Solution: tuning the in-plane stress of V3Si (Pm-3n) through the biaxial strain in the (001) plane

The task is to find the biaxial strain in the (001) plane that brings the in-plane stress of V3Si (Pm-3n) to 2.16 GPa within 0.60 GPa. I use MACE-MPA-0 in MACE 0.3.16 for each run. Runs are only possible at -2, -1, +1 and +2 %.

At -2 % I obtain -7.24 GPa. So far the value is too low. From physics, more stretching needs more tensile stress. I therefore continue with -1 %, and the result is -3.27 GPa. A linear estimate from the last two runs puts the target at about +0.4 %. I use the nearest setting, +1 %, and obtain 2.55 GPa. The result lies within the tolerance, and I end the search.